Calculations with HSE12s in the unnamed plane-wave code are used to find the strain along [11-20] under uniaxial stress at which the minimum direct gap of ZnS (R3m) equals 3.509 eV to within 0.007 eV. Prior to the calculations reported here, each structure was relaxed with r2SCAN. Only the settings 0, +1.2, +2.4 and +3.6 % were available for the runs.

Starting at 0 %, the calculation gives 3.603 eV.

A value that is too high at an end of the range leaves just one direction to go. So the search moves to +2.4 %. This run gives 3.506 eV.

With this value inside the tolerance, the search is complete after two runs.

By interpolation between the runs, the exact value of 3.509 eV corresponds to about +2.33 %.